The density of states near the Fermi level of Mo2As2O (R-3m) is to reach 0.70 states/eV per atom, within 0.01 states/eV per atom, by choice of the strain along [0001] under uniaxial stress. Runs use r2SCAN in VASP. Runs are possible only at the following settings: -1.5, 0, +1.5 and +3 %.

The first run, at 0 %, gives 0.66 states/eV per atom.

Too low. With one run the direction is unknown, so a second run is made at +1.5 %: 0.69 states/eV per atom. This is within the tolerance. The search is complete after two runs.